Finding the pressure at which Pd2PbO3 (Cmmm) reaches a target density

Which pressure gives Pd2PbO3 (Cmmm) a density of 9.3 g/cm³, allowing 0.1 g/cm³? The answer comes from calculations with PBEsol, run in SIESTA. Runs can only be done at 0, 4, 8 and 12 GPa. Nothing in between is available.

At 0 GPa, the first calculation yields 8.9 g/cm³. The value so far is too low. Since pressure raises the density, the next run moves to 4 GPa, which gives 9.4 g/cm³. That is close enough to the target of 9.3 g/cm³, so the search stops here after two runs.